Among 11 crystals of space group Pmm2, we look for one with a minimum direct gap of 3.11 eV, to within 0.10 eV. Each candidate is calculated in turn, with revPBE in GPAW. The crystal structures had been relaxed beforehand, using PBEsol. We start from the known mean atomic mass of each candidate:

| candidate | mean atomic mass (u) |
|---|---|
| LiHf2InO6 | 57.47 |
| Cd4TeSe2S | 95.91 |
| TiPbSO2 | 63.83 |
| NbSn2BiO6 | 63.53 |
| AlGaSbP | 62.36 |
| AlGa5As3P3 | 57.77 |
| AlGaSbAs | 73.35 |
| Ba2NbBiO6 | 67.25 |
| KScTi2O6 | 27.58 |
| Ca2ZrSnO6 | 38.61 |
| WSnO5 | 54.65 |

Among crystals of space group Pmm2, a higher mean atomic mass mostly goes with a smaller minimum direct gap, according to earlier results. That helps us pick the next candidate. The first candidate, LiHf2InO6, comes out at 2.47 eV. That is too low, so next we take a crystal with a lower mean atomic mass: WSnO5, whose mean atomic mass is 54.65 u. It gives 0.76 eV. For WSnO5, the value went the wrong way despite the rule of thumb. Clearly the mean atomic mass does not decide everything, and the search continues. Since the result is below the target, we pick KScTi2O6, with a lower mean atomic mass of 27.58 u. Result: 3.21 eV. That is within the tolerance, so the search is over.